### Tuning the transverse strain of Si5GeC6 (P3m1) by strain along [11-20] under uniaxial stress

The question is at which strain along [11-20] under uniaxial stress the transverse strain of Si5GeC6 (P3m1) comes to −0.480 % to within 0.050 %. It is answered by calculations with LDA in VASP 6.6.1. The available settings are limited to -3, -1.5, +1.5 and +3 %, and each run uses one of these.

The first run is made at −1.5 % and gives 0.231 %. At this stage the result is too high, and a crystal that is stretched in one direction usually shrinks across it. Setting +1.5 % is therefore run next. It gives −0.237 %. The last two runs, joined by a straight line, place the target at about +3.1 %. At +3 %, the nearest setting available, the result is −0.479 %. This meets the target of −0.480 % within the tolerance, and the search stops here.